Adjusting the pressure to bring YGeSbS4 (I-4m2) to a target lattice parameter c

Aim: find the pressure at which YGeSbS4 (I-4m2) has a lattice parameter c of 10.65 Å (tolerance 0.01 Å). Method: PBEsol, run in GPAW 26.7.0. Only 0, 1, 2 and 3 GPa can be run, and nothing else is available.

First run at 0 GPa: 10.71 Å.

As the value is too high and pressure usually shortens the lattice parameters, the search moves to 1 GPa. This gives 10.65 Å. That meets the target of 10.65 Å within tolerance. No further runs needed.